To find out at which share of Te replaced by Se the formation energy of W3MoTe8 (Pm) equals -0.392 eV/atom to within 0.030 eV/atom, a series of PBE+D3(BJ) calculations was run in the unnamed plane-wave code. Only the settings 0, 12.5, 50, 87.5 and 100 % were available for the runs.

A first run was made at 87.5 % and gave -0.441 eV/atom. Since the value is too low and a single run cannot tell which direction to move in, a second run at 50 % was needed, and it gives -0.312 eV/atom. Neither 50 % nor 87.5 % meets the tolerance, although the target of -0.392 eV/atom lies between their results and the two settings are neighbours. The closest result is -0.441 eV/atom, from 87.5 %. Drawing a straight line between both results gives about 73 % for the target.